Which strain along [0001] under uniaxial stress brings the volume per atom of WSi2 (P6_222) to 13.31 Å³, within 0.01 Å³? SCAN calculations in VASP 6.6.1 are made at several settings to find out. Runs are available only at -1, 0, +1 and +2 %.

The run at 0 % comes first and gives 13.19 Å³.
So far the value was too low. The next setting, +2 %, lies on the side indicated by the fact that stretching a crystal usually gives it more volume. Its result was 13.31 Å³.
The target is reached at +2 %, with 13.31 Å³. In total, two runs were needed.